At which strain along [1-100] under uniaxial stress does ZnSnN2 (P-6m2) attain a volume per atom of 12.764 Å³ (tolerance 0.005 Å³)? This is addressed with PBEsol calculations performed in VASP. Calculations are available only at the following settings: -1, 0, +1 and +2 %.

At 0 %, the initial calculation yields 12.803 Å³. The current value is too high. Since stretching a crystal usually gives it more volume, the next run uses -1 % and gives 12.767 Å³. This lies within the tolerance, and the search ends.